**The minimum direct gap of CsClO4 (F-43m) as a function of biaxial strain in the (111) plane**

Calculations with rSCAN, run in GPAW 26.7.0, were set up to find the biaxial strain in the (111) plane at which the minimum direct gap of CsClO4 (F-43m) reached 6.04 eV, give or take 0.01 eV. All crystal structures had been relaxed beforehand using PBE. Only a fixed set of settings was available for the simulations: 0, +1.2, +2.4 and +3.6 %.

The initial run was made at 0 % and gave 6.07 eV. Since the first run, at one end of the settings, had landed too high, the remaining candidates all lay on one side of it. The calculation at +2.4 % followed and returned 6.00 eV.

According to a linear estimate from the last two points, the target lay at about +1.0 %. The run at +1.2 %, the nearest setting, gave 6.04 eV. With that, the target of 6.04 eV was met, and the search stopped.

The following table gathers the runs described so far, from first to last.

| strain (%) | minimum direct gap (eV) |
|---|---|
| 0 | 6.07 |
| 2.4 | 6.00 |
| 1.2 | 6.04 |